At what strain along [001] under uniaxial stress is the mean nearest-neighbour distance of C (diamond) equal to 1.5598 Å, within 0.0010 Å? We settle this with PBE calculations in Quantum ESPRESSO 7.5. In this set of calculations, runs are possible at 0, +1.5, +3 and +4.5 % and nowhere in between.

The first run, at +1.5 %, gives 1.5528 Å.

The current value is too low. From physics, stretching a crystal usually moves its atoms apart, so the search moves on to +3 %. The result is 1.5595 Å.

That is within the tolerance, so the search ends here after two runs.